# Picking one of the crystals that contain indium by its effective electron mass

The search runs over 9 crystals that contain indium. The target effective electron mass is 0.059 mₑ, within 0.010 mₑ. One candidate at a time gets a PBEsol+D3(BJ) calculation in GPAW. All structures had already been relaxed with r2SCAN. The values here were calculated on those structures.

Earlier calculations already give the minimum direct gap for each candidate. The table shows them.

| candidate | structure | minimum direct gap (eV) |
|---|---|---|
| AlInCu2Te4 | I-4 | 0.458 |
| Al2InAsP2 | Imm2 | 1.149 |
| LiInTe2 | P3m1 | 0.971 |
| InAlSb2 | P3m1 | 0.316 |
| AlInAg2Te4 | I-4 | 0.536 |
| AlGa2In3P6 | Cm | 0.929 |
| Al2InP2N | Imm2 | 0.848 |
| ZnIn2SnO6 | R3 | 1.297 |
| Al2In6AsP7 | P3m1 | 0.882 |

For crystals that contain indium, a larger minimum direct gap mostly goes with a larger effective electron mass. That is what earlier results show. So it guides which candidate we pick.

1. The search begins with LiInTe2. Its effective electron mass is 0.353 mₑ.
2. That is too high. So we want a crystal whose minimum direct gap is smaller. We take AlInCu2Te4, with a minimum direct gap of 0.458 eV. It gives 0.055 mₑ.

This is close enough to 0.059 mₑ. So this crystal is the one we wanted.